**Which of the crystals of space group Fm-3m has the wanted formation energy**

Our goal is a formation energy of −2.2548 eV/atom, within 0.0500 eV/atom, among 13 crystals of space group Fm-3m. We run r2SCAN in GPAW on one candidate at a time. Earlier calculations give the mean nearest-neighbour distance for each of the candidates, as listed below.

| candidate | mean nearest-neighbour distance (Å) |
|---|---|
| Rb2InCuCl6 | 2.72 |
| Rb2PbClF6 | 2.40 |
| RbK2SbCl6 | 2.95 |
| Li3Bi | 2.91 |
| Mg2ZrSnO6 | 2.17 |
| Cs2AgSbBr6 | 3.04 |
| Cs2SnPbCl6 | 3.02 |
| Cs2SnBr6 | 2.91 |
| KYSn2O6 | 2.17 |
| Ba2CoWO6 | 2.14 |
| Cs2AgSbI6 | 3.25 |
| Cs2AgSbCl6 | 2.88 |
| Rb2CoF6 | 2.11 |

For crystals of space group Fm-3m, earlier results suggest that the mean nearest-neighbour distance and the formation energy rise together: a larger mean nearest-neighbour distance mostly means a higher formation energy. The choice of candidate follows this rule. First we calculate Cs2AgSbI6 and get −1.1102 eV/atom. Since the result is too high, the next candidate should have a smaller mean nearest-neighbour distance. We take Rb2PbClF6 (2.40 Å) and get −2.1187 eV/atom. We are above the target. The next crystal, Mg2ZrSnO6, has a smaller mean nearest-neighbour distance (2.17 Å) and gives −2.2384 eV/atom. With this result, the crystal we were after has been found.